# Which biaxial strain in the (0001) plane brings NbWTe2Se2 (P3m1) to the desired volume per atom

At which biaxial strain in the (0001) plane does the volume per atom of NbWTe2Se2 (P3m1) reach 21.492 Å³, within 0.050 Å³? To answer this I ran calculations with PBE+D3(BJ) in GPAW 26.7.0. The calculations can only be carried out at -3, -2, -1 and 0 %, so the answer is limited to these settings.

At -2 %, the first calculation gave 21.778 Å³. It is known that stretching a crystal usually gives it more volume. As the value was too high, the next run used -3 %, and the result was 21.471 Å³. With this result the target is met within the tolerance, after two runs. If one interpolates between the runs, a value of exactly 21.492 Å³ corresponds to about -2.93 %.